## The in-plane stress of ZnSnO3 (R32) as a function of biaxial strain in the (0001) plane

The question for ZnSnO3 (R32) is at which biaxial strain in the (0001) plane its in-plane stress reaches -7.327 GPa, within 0.700 GPa. We answer it with PET-OMAD-S calculations in UPET. Runs exist for -2.4, -1.2, +1.2 and +2.4 % and for no other settings, so the question has to be answered on this grid.

The first run, at +1.2 %, gives 3.743 GPa. As more stretching needs more tensile stress, and the present value is too high, the search moves towards -2.4 %. With this setting we obtain -7.684 GPa.

This agrees with the target within the tolerance, which concludes the search. By interpolation between the runs, exactly -7.327 GPa corresponds to about -2.29 %.